To find the biaxial strain in the (010) plane for which the mean nearest-neighbour distance of Ni2SiGe (Pmc2_1) is 2.309 Å (within 0.001 Å), I ran a series of PBEsol calculations in VASP. Only 0, +1, +2 and +3 % can be used as settings.

The first run, at 0 %, gives 2.292 Å.

At this point the result was too low. It is known that stretching a crystal usually moves its atoms apart, so the next run used +1 % and gave 2.298 Å.

A linear estimate from the last two points gives about +2.8 %, so I chose the nearest available setting, +3 %. This yields 2.312 Å.

With the target between the values at +1 % and +3 %, I chose +2 %, which lies between these settings, and obtained 2.305 Å.

Since the target of 2.309 Å lies between the results of the adjacent settings +2 % and +3 %, and neither is within the tolerance, the search stops here without a match. I take +3 % as the closest setting (2.312 Å). A linear estimate puts the target at about +2.6 %.